Finding the pressure that gives AlIn4Sb5 (Imm2) the wanted lattice parameter a

The question was at which pressure the lattice parameter a of AlIn4Sb5 (Imm2) reached 4.5267 Å, within 0.0030 Å. I answered it with calculations using PBEsol+D3(BJ) in SIESTA. The calculations could only be run at 0, 0.5, 1, 1.5 and 2 GPa.

The starting point was 1 GPa, and the run there gave 4.5118 Å. With the result too low, I used the fact that pressure usually shortens the lattice parameters to pick the side of the next step. 0.5 GPa gave 4.5260 Å. With that run inside the tolerance, the search was complete after two runs.